## Looking through crystals that contain tungsten for a given density

Let's find which of 11 crystals that contain tungsten reaches a density of 11.340 g/cm³, within 0.400 g/cm³. The density of each candidate comes from PET-OMAD-S in UPET, one at a time.

The mean atomic mass of every candidate is known in advance, so here it is.

| candidate | mean atomic mass (u) |
|---|---|
| Mg2CdWO6 (Imm2) | 44.1 |
| BaCaW2O8 (I-4) | 56.1 |
| Nb2WMoSi8 (Cmm2) | 57.5 |
| TiNbAl12W2 (Pmmm) | 52.0 |
| WMo7N8 (P3m1) | 60.5 |
| NbWSi2Ge2 (Cm) | 79.7 |
| WGeO5 (I4mm) | 48.1 |
| WSiGe (Cmcm) | 94.9 |
| W2MoO9 (P4/mmm) | 50.6 |
| W2MoN3 (Imm2) | 84.3 |
| TaWN (P4/nmm) | 126.3 |

We can lean on what is known for crystals that contain tungsten. There, those with a higher mean atomic mass have mostly shown a higher density, and this guides the choice.

The first candidate is NbWSi2Ge2, which gives 9.039 g/cm³. Since that's too low, we look for a higher mean atomic mass. For WSiGe the mean atomic mass is 94.9 u, and the result is 11.133 g/cm³. That is within the tolerance, so this crystal is the one we were looking for, found after two runs.